A search through point defects in crystals that contain carbon for a given defect formation energy

We search 10 point defects in crystals that contain carbon for a defect formation energy of 2.1 eV, within 0.3 eV. Each candidate needs its own calculation. These use PBEsol in the unnamed code.

Earlier calculations give the outward shift of the neighbours of every candidate. These values are listed below.

| candidate | crystal structure | defect | mean outward shift of neighbours (Å) |
|---|---|---|---|
| HfTa4C5 | C2/m | C vacancy (next to 2 Hf and 4 Ta), cell of 29 atoms | 0.08 |
| ZrTaC2 | R-3m | Ta vacancy, cell of 27 atoms | 0.11 |
| Si2GeC | P3m1 | Ge vacancy, cell of 35 atoms | −0.40 |
| Si7Ge4C3 | R3m | C vacancy (site 2 of 3), cell of 41 atoms | −1.29 |
| Ti4HgPbC2 | P-6m2 | Ti vacancy (site 1 of 2), cell of 31 atoms | 0.09 |
| ZrTa5C6 | P-3m1 | Zr vacancy, cell of 47 atoms | 0.04 |
| Si3Ge7C4 | R3m | Ge vacancy (site 3 of 7), cell of 41 atoms | 0.36 |
| Zr8C3N5 | Cm | C-on-N antisite (site 5 of 5), cell of 32 atoms | 0.00 |
| Hf3Ti3C2N4 | Cm | Ti vacancy (next to 2 C and 4 N), cell of 35 atoms | 0.10 |
| Zr4Hf4C3N5 | Cm | C vacancy (next to 3 Hf and 3 Zr), cell of 31 atoms | 0.07 |

Among point defects in crystals that contain carbon, a larger outward shift of the neighbours mostly goes with a higher defect formation energy. This is known from earlier results. It guides the choice of candidates.

The Ta vacancy in ZrTaC2 is calculated first. Its defect formation energy is 6.9 eV. The result is above the target. The next candidate should have a smaller outward shift of the neighbours. We take the Ge vacancy in Si2GeC, whose outward shift of the neighbours is −0.40 Å. It gives −1.5 eV. Draw a straight line through the last two points. It meets the target at an outward shift of the neighbours of about −0.18 Å. We take the C-on-N antisite in Zr8C3N5, with 0.00 Å, which gives 2.1 eV. The search ends with the C-on-N antisite in Zr8C3N5. Its value of 2.1 eV meets the target of 2.1 eV. It took three runs.